# Which share of As replaced by Sb gives In3As2P (Pmm2) the density we want?

The task is to find the share of As replaced by Sb at which In3As2P (Pmm2) has a density of 5.380 g/cm³, within 0.007 g/cm³. I use PBEsol in the unnamed code for the calculations. Runs are available at 0, 25, 50, 75 and 100 % and at no other setting.

My first run, at 75 %, gives 5.441 g/cm³. The value is above the target. With a single run I cannot tell the direction, so I try 25 % next and get 5.382 g/cm³. This is within the tolerance of the target, so I stop here after two runs.